At which pressure does the mean nearest-neighbour distance of ZnSe2C2 (Pc) come to 1.8058 Å, within 0.0010 Å? This is determined below with PBEsol in VASP. The settings considered here are restricted to 0, 2, 4, 6 and 8 GPa.

The first run, at 0 GPa, yields 1.8156 Å. It is known that pressure usually brings the atoms closer together. With the current value too high, the calculation was therefore repeated at 2 GPa, which yielded 1.8104 Å. A straight line through the last two runs reaches the target at about 3.8 GPa. The nearest available setting, 4 GPa, gives 1.8054 Å. The target is thus reached within the tolerance, and the search was completed after three runs.